This search looks for the biaxial strain in the (0001) plane at which BN (P6_3/mmc) has a mean nearest-neighbour distance of 1.404 Å, within 0.002 Å. Each run uses LDA in SIESTA 5.4.2. Runs are available only at -3, -2, -1 and 0 %.

Starting at 0 %, the calculation gives 1.446 Å. So far the result is too high. Because stretching a crystal usually moves its atoms apart, the search moved to -2 %. That run gave 1.417 Å. A straight line through the last two results meets the target near -2.9 %. The run at -3 % gives 1.403 Å. This value lies close enough to the target of 1.404 Å. The search is complete.